The question considered here is which share of K replaced by Rb gives KBr (rock salt) a density of 2.97 g/cm³, to within 0.03 g/cm³. It is answered with PBEsol calculations carried out in VASP 6.6.1. The set of settings at which calculations were possible is limited to 0, 25, 50, 75 and 100 %.

Calculated at 0 %, the value is 2.81 g/cm³. A value that is too low at an extreme setting leaves only one direction open. Accordingly, 25 % was examined next, and it gave 2.96 g/cm³. This lies within the tolerance around the target of 2.97 g/cm³, and the search ends after two runs.